# Selecting from crystals of space group P-3m1 by volume per atom

PET-OMat-S calculations in UPET, one candidate at a time, are used to find which of 11 crystals of space group P-3m1 has a volume per atom of 24.73 Å³ to within 0.60 Å³.

The mean atomic mass is already known for every candidate:

| candidate | mean atomic mass (u) |
|---|---|
| SiSn | 73.40 |
| HfPdTe4 | 132.55 |
| TiAl | 37.42 |
| MgSb2C2 | 58.37 |
| NiCu2Ag | 73.41 |
| Ba2MnCrO6 | 47.76 |
| Cs3Sb2I9 | 127.45 |
| CaCd2As2 | 82.95 |
| ZrTi | 69.55 |
| Al2Ni | 37.55 |
| WMoTeO9 | 45.95 |

The choice of candidates follows a trend seen earlier for crystals of space group P-3m1. Those with a higher mean atomic mass mostly have a larger volume per atom. The first candidate is HfPdTe4. Its volume per atom comes out as 28.98 Å³. Above target. Next is CaCd2As2, with a lower mean atomic mass of 82.95 u: 24.77 Å³. This crystal meets the target within the tolerance. The search stops here.